We look for the biaxial strain in the (010) plane at which MgCd2Sn2S5 (Imm2) has a mean nearest-neighbour distance of 2.7116 Å. A difference of 0.0020 Å is allowed. The runs use PBEsol in VASP. We can only run the calculation at -0.8, 0, +0.8 and +1.6 %. No other settings are available.

At −0.8 %, the first run gives 2.6854 Å. So far the result is too low. Because stretching a crystal usually moves its atoms apart, the next setting is 0 %. It gives 2.7037 Å. Still not there. We continue in the same direction to +0.8 %, which gives 2.7118 Å. This is close enough to 2.7116 Å. The search ends after three runs.